At what share of Ni replaced by Pd does the volume per atom of Ni3C (R-3c) come to 12.923 Å³, within 0.200 Å³? This is settled by calculations with the unnamed plane-wave code using HSE06. Only the settings 0, 16.7, 50, 83.3 and 100 % are accessible to the calculations, which restricts the comparison to these points.

The search begins at 83.3 %, where the result is 12.515 Å³. The first value undershoots, and to learn which way to proceed a run at 16.7 % is added, which gives 10.170 Å³. On a linear estimate the target lies at about 95 %, and at 100 %, the nearest setting available, one obtains 13.049 Å³. This lies within the tolerance, and the search ended there.

The runs described above are collected in the following table in the order in which they were carried out.

```
share replaced (%)  volume per atom (Å³)
83.3                              12.515
16.7                              10.170
100                               13.049
```